Calculations with PBE in CP2K are run on one candidate at a time to find which of 10 films with (100) faces has a density of states near the Fermi level of 0.616 states/eV per atom, within 0.030 states/eV per atom.

The following table lists the candidates together with their mean nearest-neighbour distance, which earlier calculations had already provided.

```
candidate     crystal structure                    film  mean nearest-neighbour distance (Å)
Ti2AuPt(100)                  –  9 Å, Au at the surface                                2.738
La2BiO2(100)             I4/mmm                   8.2 Å                                2.494
NiAs2(100)                 Pnnm                   9.3 Å                                2.322
PtSi(100)                  Pnma                   8.4 Å                                2.406
PtGe2(100)                 Pnnm                   8.7 Å                                2.495
PtMo(100)                  Pmma                   6.7 Å                                2.715
NbWO4(100)                    –  11 Å, O at the surface                                1.963
TiNbSi2(100)               Immm                   7.2 Å                                2.572
HfTiN(100)                 Cmmm                  10.4 Å                                2.127
Y3AgAu(100)                   –  8 Å, Ag at the surface                                2.958
```

Since earlier results for films with (100) faces show that those with a larger mean nearest-neighbour distance mostly also have a higher density of states near the Fermi level, the mean nearest-neighbour distance served as a guide in choosing the next candidate.

The first candidate is Ti2AuPt(100), which gives 1.281 states/eV per atom. Being above the target, this calls for a smaller mean nearest-neighbour distance. The next candidate is therefore NiAs2(100), whose mean nearest-neighbour distance of 2.322 Å leads to 0.360 states/eV per atom. Drawing a straight line through the two most recent results places the target near a mean nearest-neighbour distance of 2.438 Å. The nearest remaining candidate is PtSi(100) (2.406 Å), which yields 0.359 states/eV per atom. Contrary to the rule of thumb, PtSi(100) took the value further from the target. The mean nearest-neighbour distance evidently does not decide the outcome by itself, and the search goes on. To bring the value up, the search turns to TiNbSi2(100), which has a larger mean nearest-neighbour distance of 2.572 Å. Its result is 0.673 states/eV per atom. From a straight line through the previous two points, the target should correspond to a mean nearest-neighbour distance of about 2.542 Å. The candidate nearest to this is PtGe2(100), with 2.495 Å, which gives 0.614 states/eV per atom. The target is met by PtGe2(100), with 0.614 states/eV per atom. This took five runs in all.